### Matching a target minimum direct gap within a set of crystals that contain antimony

Among 11 crystals that contain antimony, the goal is a minimum direct gap of 1.88 eV, within 0.06 eV. Candidates are calculated individually with r2SCANh using VASP. For the structures themselves, a relaxation with r2SCAN was done first, and these calculations start from it. Each candidate's mean atomic mass is known beforehand and shown below.

| candidate | structure | mean atomic mass (u) |
|---|---|---|
| Sn2Sb2Te3S2 | Cm | 103.1 |
| AlGa4InSb6 | P3m1 | 95.9 |
| TlSbS2 | R-3m | 97.6 |
| LiBeSb | P6_3mc | 45.9 |
| LiMgSb | P6_3mc | 51.0 |
| Al2SbAs | R3m | 62.7 |
| Mg3Sb2 | P-3m1 | 63.3 |
| LiZnSb | P6_3mc | 64.7 |
| AgSbO3 | R-3 | 55.5 |
| AlIn5Sb3As3 | P3m1 | 99.3 |
| YNiSb | half-Heusler | 89.8 |

For crystals that contain antimony, earlier results show that those with a higher mean atomic mass mostly have a smaller minimum direct gap. That helps decide which candidate to try next.

I started with AlIn5Sb3As3, whose minimum direct gap comes out as 0.23 eV. This is too low. Going to a lower mean atomic mass leads to LiBeSb, at 45.9 u, which gives 1.85 eV. So this is the one, and the search ends after two runs.